Ga3AlN4 (P3m1): the strain along [0001] under uniaxial stress for a given maximum zone-centre phonon frequency without LO shift

Wanted is the strain along [0001] under uniaxial stress at which the maximum zone-centre phonon frequency without LO shift of Ga3AlN4 (P3m1) comes to 756.55 cm⁻¹, give or take 1.00 cm⁻¹. The answer comes from calculations with PBE in VASP. Runs are possible only at -2.25, -1.5, -0.75 and 0 %.

The search begins at 0 %, which gives 739.63 cm⁻¹. The first run used a setting at one end of the range. Its value was too low. Only settings on one side remain. The next run uses -0.75 %. It gives 746.61 cm⁻¹. A linear estimate from the last two runs puts the target at about -1.82 %. The closest setting on offer is -1.5 %. It gives 753.23 cm⁻¹. The step helped but did not reach the target. A further step to -2.25 % gives 759.27 cm⁻¹. The results for -2.25 % and -1.5 % lie on either side of 756.55 cm⁻¹. These are neighbouring settings. Neither falls within the tolerance. The closer result comes from -2.25 %: 759.27 cm⁻¹. A straight line between them would reach 756.55 cm⁻¹ near -1.91 %.

Below is every run from this search, earliest first.

```
strain (%)  max. phonon at Γ, no LO shift (cm⁻¹)
0                                         739.63
-0.75                                     746.61
-1.5                                      753.23
-2.25                                     759.27
```